### Locating the share of Bi replaced by P at which Ca4BiSbO (I4mm) attains a given lattice parameter a

Calculations with revPBE+D3(BJ) in CP2K are used to locate the share of Bi replaced by P at which the lattice parameter a of Ca4BiSbO (I4mm) reaches 4.67 Å to within 0.01 Å. Runs are limited to 0, 33.3, 66.7 and 100 %, and no intermediate settings are available.

The initial calculation at 66.7 % yields 4.58 Å. The value falls short of the target. Since one run alone does not indicate the direction, we try 33.3 % next and obtain 4.62 Å. The change was in the right direction but too small, so we move further to 0 % and obtain 4.67 Å. The result is within the tolerance of the target value, so no further runs are needed.

The following table collects all of these runs in the sequence in which they were performed.

<table>
<tr><th>share replaced (%)</th><th>a (Å)</th></tr>
<tr><td>66.7</td><td>4.58</td></tr>
<tr><td>33.3</td><td>4.62</td></tr>
<tr><td>0</td><td>4.67</td></tr>
</table>